Calculations with GLLB-SC, run in GPAW 26.7.0, are used here to find the pressure that brings the band gap of PbTiO3 (P4mm) to 2.83 eV within 0.01 eV. The structures themselves come from an earlier relaxation with PBEsol. The calculations can only be run at a fixed set of settings: 0, 5, 10 and 20 GPa.

The search opens at 0 GPa, with a result of 3.11 eV.

With the first run at a limit of the range and its value too high, the remaining candidates all lie on one side. Trying 10 GPa next gives 2.94 eV.

A straight line through the last two runs reaches the target at about 16.5 GPa. The nearest available setting is 20 GPa, which gives 2.83 eV.

With that, the target of 2.83 eV is met within the tolerance after three runs.

For reference, the following table collects each run from the account above, in the order it was done.

| pressure (GPa) | band gap (eV) |
|---|---|
| 0 | 3.11 |
| 10 | 2.94 |
| 20 | 2.83 |